Finding the biaxial strain in the (001) plane at which Li6BrClO2 (P4/mmm) reaches a set volume per atom

At which biaxial strain in the (001) plane does the volume per atom of Li6BrClO2 (P4/mmm) come to 12.21 Å³? The tolerance is 0.03 Å³. Runs are done with r2SCAN in the unnamed plane-wave code. Calculations can be done for -2, -1, 0, +1 and +2 % and for no other settings.

The search starts at 0 %, which gives 11.89 Å³.

The result is too low. From physics, stretching a crystal usually gives it more volume. That points to +1 % as the next setting. +1 % gives 12.04 Å³.

The last two points on a straight line give about +2.1 % for the target. The run goes to +2 %, the nearest option, and gives 12.21 Å³.

The value is within the tolerance. The target was 12.21 Å³. Runs made: three runs.